Among 11 crystals that contain lithium, I look for one with a mean nearest-neighbour distance of 2.072 Å, within 0.030 Å, calculating one candidate at a time with r2SCAN in the unnamed code. The mean atomic mass is known for all candidates, as listed below.

```
candidate           mean atomic mass (u)
LiTa2AgS6 (R3)                      66.9
Li5NCl2 (R-3m)                      15.0
LiTi2BiO6 (P4/mmm)                  40.8
LiVS2 (P-3m1)                       30.5
Li2CdSiS4 (I-4)                     35.3
LiSbSe2 (P4/mmm)                    71.7
Li2CuPS4 (I-4)                      29.6
LiBiO2 (R-3m)                       62.0
LiGa2CuTe4 (I-42m)                  90.0
LiAgAuSn (F-43m)                   107.6
Li2HN (R3m)                          7.2
```

Among crystals that contain lithium, a higher mean atomic mass mostly goes with a larger mean nearest-neighbour distance, according to earlier results. That guides which candidate I try.

First comes LiAgAuSn. Its mean nearest-neighbour distance is 2.859 Å.

Too high, so I move to a lower mean atomic mass. LiTi2BiO6 has 40.8 u and comes out at 2.072 Å.

It falls within the tolerance, so this crystal is the one, found after two runs.